We sought the biaxial strain in the (001) plane at which the density of NaLaTi2O6 (I-42m) reaches 5.15 g/cm³, within 0.02 g/cm³, using PBEsol calculations in GPAW. Within this study, runs can be made at -2.4, -1.2, 0, +1.2 and +2.4 % and at no other setting.

The first run, at +2.4 %, gives 4.98 g/cm³. At this stage the result was too low. It is known that stretching a crystal usually lowers its density, so +1.2 % was chosen next, giving 5.06 g/cm³. The linear estimate from the last two runs is about -0.2 %. Choosing the nearest setting, 0 %, gives 5.14 g/cm³. Since this result is within the tolerance, no further runs were needed. In total, the search took three runs.